Among 12 crystals that contain zirconium, we want one whose maximum zone-centre phonon frequency without LO shift comes to 247.32 cm⁻¹, within 20.00 cm⁻¹. Calculations run one candidate at a time with PET-OMat-S in UPET 0.3.1. Earlier calculations give the bulk modulus of each candidate, listed below.

| candidate | bulk modulus (GPa) |
|---|---|
| Zr6SiSnB (P-6) | 117 |
| ZrSiC2 (R3m) | 153 |
| LaZrHf2 (Pmm2) | 64 |
| ZrCoNiSi2 (I-4m2) | 167 |
| ZrTiPdSi3 (Amm2) | 125 |
| Zr4Si3Ge (P2/m) | 103 |
| Zr3Ta3Sn4 (Amm2) | 127 |
| Zr2ZnPd (P4/mmm) | 115 |
| Zr4HfC2N3 (R-3m) | 230 |
| ZrTaCoSi2 (I-4m2) | 164 |
| ZrV2C (Cmcm) | 192 |
| ZrHf2CrC4 (C2/m) | 221 |

In earlier results for crystals that contain zirconium, the ones whose bulk modulus is higher mostly have a maximum zone-centre phonon frequency without LO shift that is higher, so the bulk modulus is a useful guide here. The first candidate is Zr2ZnPd, and its maximum zone-centre phonon frequency without LO shift comes out as 185.81 cm⁻¹. That is too low, so a crystal with a higher bulk modulus is next: Zr3Ta3Sn4, whose bulk modulus is 127 GPa. It gives 234.88 cm⁻¹. This is the crystal we were looking for, so the search stops here.